Goal: a minimum direct gap of 0.63 eV for Sn4SeS7 (R3m), within 0.01 eV, by choosing the biaxial strain in the (10-10) plane. Method: LDA, run in VASP 6.6.1. Runs are available only at -2.4, -1.6, -0.8 and 0 %.

At 0 %, the first run yields 0.72 eV. The search starts at the edge of the range of settings. That first value is already too high. So every remaining candidate lies on one side. Next comes -0.8 %. The result is 0.66 eV. The direction was correct. The step was too short. At -1.6 %, further along, the value is 0.59 eV. The target of 0.63 eV is bracketed by -1.6 % and -0.8 %. There is no setting between these two. Neither result is within the tolerance. We report -0.8 % as closest, with 0.66 eV. A straight line between the two results hits the target at roughly -1.14 %.